Suppose we need a band gap of 5.176 eV, within 0.100 eV, and have 10 crystals of space group F-43m to choose from. Using r2SCAN in GPAW, we calculate the band gap of one candidate after another. The structures used here come from an earlier relaxation with LDA, a different method. This table lists the known mean atomic mass of each candidate.

| candidate | mean atomic mass (u) |
|---|---|
| InAgAuPd | 131.5 |
| SiGeO4 | 27.5 |
| BaNaZrTaO6 | 52.8 |
| BaNaZrNbO6 | 44.0 |
| YInAu4 | 165.3 |
| LuCu4Pt | 104.0 |
| BaSrTiSnO6 | 48.8 |
| BaNaZrBiO6 | 55.7 |
| YCu4Pt | 89.7 |
| YInCu4 | 76.3 |

In earlier results for crystals of space group F-43m, the band gap mostly falls as the mean atomic mass rises, so a higher mean atomic mass points to a smaller band gap. This guides our choice. We start with YInCu4. Its band gap comes out as 0.000 eV. This lies below the target. A crystal with a lower mean atomic mass comes next, namely SiGeO4 (27.5 u), and the result is 5.224 eV. This crystal meets the target within the tolerance, and the search ends after two runs.